We search 8 films that contain molybdenum for an ionisation energy of 4.69 eV, allowing 0.10 eV. One candidate at a time is calculated with PBE in CP2K. The band gap of every candidate is already known from earlier calculations. The table lists these values.

<table>
<tr><th>candidate</th><th>crystal structure</th><th>film</th><th>band gap (eV)</th></tr>
<tr><td>MoSBr(001)</td><td>F-43m</td><td>15.1 Å</td><td>0.523</td></tr>
<tr><td>Sr2RuMoO6(100)</td><td>I4/m</td><td>11.2 Å</td><td>0.194</td></tr>
<tr><td>KAlMo2O8(10-10)</td><td>P-3m1</td><td>4.9 Å</td><td>0.496</td></tr>
<tr><td>Ca3Mo3S4O8(001)</td><td>–</td><td>8 Å, S at the surface</td><td>1.493</td></tr>
<tr><td>SrMoGeO6(11-20)</td><td>P312</td><td>5.2 Å</td><td>2.438</td></tr>
<tr><td>ReMoTe2S2(110)</td><td>Imm2</td><td>10.2 Å</td><td>0.201</td></tr>
<tr><td>CaMoO4(001)</td><td>I4_1/a</td><td>5.8 Å</td><td>3.473</td></tr>
<tr><td>Ca3Mo3Se4O8(001)</td><td>–</td><td>8 Å, Se at the surface</td><td>0.752</td></tr>
</table>

The choice of candidate rests on a trend from earlier results for films that contain molybdenum. Those with a larger band gap mostly show a higher ionisation energy.

Starting with KAlMo2O8(10-10), the ionisation energy comes out as 6.27 eV. The value exceeds the target. A crystal with a smaller band gap is next, Sr2RuMoO6(100) with 0.194 eV, and it gives 4.12 eV. A straight line through the last two points reaches the target at a band gap near 0.274 eV. Closest among the rest is ReMoTe2S2(110), with 0.201 eV, giving 4.63 eV. This crystal is the one sought, and the search ends.